This search looked for a crystal among 13 crystals that contain sulfur with a transverse speed of sound of 2.405 km/s, within 0.040 km/s. The transverse speed of sound was computed one candidate at a time, with PET-OMAD-S in UPET.

Earlier calculations had given the volume per atom for each candidate, as shown in the following table.

```
candidate    structure  volume per atom (Å³)
Cu3PS4           I-42m                  16.7
Ge4Se3S         P4/mmm                  20.9
Sn2Pb2Se3S      I4/mmm                  26.7
Cd4Te3S          P-43m                  31.7
GeSnS2          P4/mmm                  21.4
NbAg3Te2S2        Cmm2                  28.5
TlNi2S2         I4/mmm                  17.3
Mg4TeSe2S           Cm                  26.8
Cd6Se5S           P31m                  27.6
Mg2Zn4Te3S3         Cm                  24.8
Mg2CdSeS2       Cmc2_1                  24.3
Zn2Hg2SeS3        P3m1                  22.9
Cd2SeS          Pmn2_1                  26.4
```

Since earlier results for crystals that contain sulfur mostly paired a larger volume per atom with a lower transverse speed of sound, this was used to decide which candidate to try. The first candidate was Cu3PS4, with a calculated transverse speed of sound of 2.809 km/s. To bring the value down, a candidate with a larger volume per atom was needed. The choice was Ge4Se3S, at 20.9 Å³, and its result was 2.384 km/s. This was the crystal that was being looked for, so the search ended.